### The volume per atom of Si3C5 (P-43m) as a function of biaxial strain in the (001) plane: search for the target value

Sought is the biaxial strain in the (001) plane at which Si3C5 (P-43m) has a volume per atom of 8.949 Å³, within 0.010 Å³. Calculations with Tersoff in LAMMPS are used. Results can be obtained at -2.25, -1.5, -0.75 and 0 % and at no intermediate or additional settings.

The first run, at 0 %, gives 9.155 Å³. It is known that stretching a crystal usually gives it more volume. With the current value too high, -1.5 % was therefore chosen next, and 9.015 Å³ was obtained. From a straight line through the last two results, the target is expected at about -2.21 %. The run at -2.25 %, the nearest possible, gives 8.945 Å³. Since the target is reached within the tolerance, the search is complete.